Which biaxial strain in the (110) plane gives NiSi2 (fluorite) a mean nearest-neighbour distance of 2.3082 Å, to within 0.0020 Å? We find out by calculating with LDA in VASP 6.6.1. Here the calculations cover -2.4, -1.6, -0.8 and 0 % and no other settings.

Running first at 0 %, we get 2.3212 Å. Right now we are too high. Here the physics helps: stretching a crystal usually moves its atoms apart. That points us to -1.6 %, which gives 2.2958 Å. A straight line through our last two results says about -0.82 %. We pick -0.8 %, the setting nearest to it, and get 2.3086 Å. This one lands close enough to 2.3082 Å, inside the tolerance, and the search ends.